A crystal of required minimum direct gap, sought among crystals that contain gallium

Candidates are drawn from 9 crystals that contain gallium, and for each in turn the minimum direct gap is calculated with mBJ in VASP 6.6.1. The aim is a value of 4.1 eV, within 0.2 eV. All structures used here had first been relaxed with PBEsol. The candidates and their known mean atomic masses are listed here.

| candidate | mean atomic mass (u) |
|---|---|
| GaIn3N4 (P-43m) | 58.8 |
| GaIn5N6 (P3m1) | 60.7 |
| AlGaInSb3 (P3m1) | 96.1 |
| AlGaIn2Se6 (P1) | 80.0 |
| AlGa4InAs6 (Cm) | 72.5 |
| Mg2Ga3InO8 (R-3m) | 35.8 |
| ScGa3O6 (R3) | 35.0 |
| SrGaGeH (P3m1) | 57.7 |
| GaAsO4 (P3_121) | 34.8 |

Among crystals that contain gallium, a higher mean atomic mass has mostly gone with a smaller minimum direct gap in earlier results, and the choice is guided by this. The search begins with Mg2Ga3InO8, which gives 4.8 eV. The result exceeds the target. The next candidate is therefore GaIn3N4, whose mean atomic mass is higher at 58.8 u, and it yields 1.0 eV. The value lies below the target, so SrGaGeH, whose mean atomic mass of 57.7 u is lower, is calculated next, giving 1.2 eV. Outcome: no match found. The results gathered, taken together with the rule that steered the search, place the mean atomic mass of the wanted crystal between 35.8 u and 57.7 u. No remaining candidate has a mean atomic mass in that interval. Closest result: Mg2Ga3InO8, with 4.8 eV.